Calculations with PET-MAD-S 1.6, run in UPET 0.3.1, are used here to find the pressure that brings the change in volume per atom of NiSi2 (fluorite) to -4.27 % within 0.30 %. The search is confined to 4, 8, 12 and 16 GPa, as these are the only settings at which runs can be made.

At 16 GPa, the starting point, the result is -7.65 %. With the first run at a limit of the range and its value too low, the remaining candidates all lie on one side. Trying 8 GPa next gives -4.24 %. This lands close enough to the target of -4.27 %, and the search stops there. For exactly -4.27 %, interpolation between the runs gives a setting of about 8.07 GPa.